VASP calculations with PBEsol guide the search. The target is a lattice parameter a of 5.27 Å for SiC (zinc blende), within 0.06 Å. We vary the share of C replaced by Ge. We can run the calculation only at 0, 25, 75 and 100 %.

Run one uses 25 % and yields 4.65 Å. Too low. To find the direction we need a second point. At 0 % the result is 4.36 Å. A straight line through the last two runs reaches the target at about 78 %. The nearest available setting is 75 %. It gives 5.23 Å. This lies within the tolerance of the target, so the search ends.